The aim is to find the pressure at which the volume per atom of HfN (rock salt) reaches 10.78 Å³, within 0.03 Å³. Calculations with r2SCAN in VASP are used to answer this. Calculations are available only at the settings 0, 5, 10 and 20 GPa.

Starting at 0 GPa, the calculation produces 11.48 Å³. It is established that pressure lowers the volume per atom. Since the value so far is too high, the search moved to 10 GPa, where the calculation gave 11.11 Å³. A straight line fitted to the previous two runs crosses the target at about 18.9 GPa. The next calculation uses the closest available setting, 20 GPa, and yields 10.80 Å³. The result falls within the tolerance, which ends the search after three runs.

Each run mentioned above appears in the table below, listed in the order of its calculation.

```
pressure (GPa),volume per atom (Å³)
0,11.48
10,11.11
20,10.80
```